**Finding a wanted maximum zone-centre phonon frequency without LO shift among crystals with the wurtzite structure**

I used PBE in Quantum ESPRESSO to find which of 12 crystals with the wurtzite structure reaches a maximum zone-centre phonon frequency without LO shift of 330.34 cm⁻¹. The tolerance was 10.00 cm⁻¹, and each run covered one candidate. Each candidate's bulk modulus is known from earlier calculations, as follows:

```
candidate	bulk modulus (GPa)
BeSe	75.44
MgTe	34.01
LiI	14.56
LiF	52.33
MgS	55.08
CdSe	44.75
BeTe	57.14
GaN	174.40
AlSb	49.05
GaP	76.44
BeS	93.17
MgO	111.74
```

I went by a trend seen in earlier results for crystals with the wurtzite structure. Those with a higher bulk modulus mostly have a higher maximum zone-centre phonon frequency without LO shift.

I started with GaN, which gives 658.87 cm⁻¹. The value is too high. Next came GaP, with a lower bulk modulus of 76.44 GPa. That gives 355.16 cm⁻¹. A straight line through the last two results puts the target at a bulk modulus of about 68.43 GPa. BeSe comes nearest among those left, at 75.44 GPa. It gives 548.93 cm⁻¹. With BeSe, the rule of thumb failed. Other factors besides bulk modulus matter here. As the value is too high, I went on to LiI, whose bulk modulus of 14.56 GPa is lower. The calculation gives 290.91 cm⁻¹. Joining the last two results with a straight line, the target falls at a bulk modulus of about 23.86 GPa. Of the remaining crystals, MgTe is closest, at 34.01 GPa. It gives 253.47 cm⁻¹. The rule of thumb doesn't hold for MgTe. Its result moved away from the target, so bulk modulus is not the whole story. Since the value is too low, MgS is chosen next for its higher bulk modulus of 55.08 GPa. It yields 328.14 cm⁻¹. That settles it, after six runs in total.